This exercise finds the pressure giving SiSnPb2Sb4 (I-4) a density of 8.59 g/cm³, within 0.03 g/cm³. All runs are TM calculations in VASP 6.6.1. The calculations can be set up for the following settings and no others: 0, 1.5, 3 and 4.5 GPa.

At 0 GPa, the first calculation yields 8.06 g/cm³. It is known that pressure raises the density. The value so far is too low, so the next run uses 1.5 GPa, with a result of 8.25 g/cm³.

From the last two runs, a linear estimate gives roughly 4.2 GPa. The nearest setting is 4.5 GPa, with a result of 8.61 g/cm³. The deviation from the target of 8.59 g/cm³ is within the tolerance, so no further runs are needed.